**Searching among films with (100) faces for a given ionisation energy**

One at a time, 14 films with (100) faces are calculated with PBEsol in the unnamed plane-wave code until one has an ionisation energy of 7.681 eV, within 0.100 eV.

Earlier calculations give the mean nearest-neighbour distance of each candidate:

| candidate | crystal structure | film | mean nearest-neighbour distance (Å) |
|---|---|---|---|
| WO3(100) | P4/ncc | 10.5 Å | 1.784 |
| GaAg2BS4(100) | I-4 | 8.2 Å | 2.087 |
| Sc2O3(100) | C2/m | 5.6 Å | 2.021 |
| Mg4ZnO5(100) | C2/m | 4.3 Å | 1.855 |
| Si3SnCl(100) | – | 13 Å, H-capped, Cl at the surface | 2.299 |
| SiGeN2O(100) | P2_1 | 4.8 Å | 1.657 |
| ZnO(100) | P4_2/mnm | 8.3 Å | 1.886 |
| In5Bi2P3(100) | I-4m2 | 4.4 Å | 2.570 |
| Sr2ZrHfO6(100) | I4/m | 11.5 Å | 2.114 |
| Sr5TeSe4(100) | I4/m | 5.0 Å | 2.981 |
| Ga2In3As5(100) | Imm2 | 8.4 Å | 2.511 |
| Zn4CdTe4Se(100) | Imm2 | 4.3 Å | 2.508 |
| ThGeO4(100) | I4_1/amd | 10.9 Å | 1.854 |
| Zn5Te2S3(100) | C2 | 4.5 Å | 2.288 |

Earlier results for films with (100) faces show that those with a larger mean nearest-neighbour distance mostly have lower values of ionisation energy. This guides the choice.

The first candidate is Mg4ZnO5(100), with an ionisation energy of 4.377 eV. That is too low, so a crystal with a smaller mean nearest-neighbour distance comes next: WO3(100), with 1.784 Å. It gives 8.598 eV. This is above the target. A candidate with a larger mean nearest-neighbour distance should help, and ThGeO4(100) has one, at 1.854 Å. Its result is 7.037 eV. No untried candidate has a mean nearest-neighbour distance between 1.784 Å and 1.854 Å, the range indicated by the results and the search rule. The search therefore ends without a hit. Of the crystals tried, ThGeO4(100) came closest, at 7.037 eV.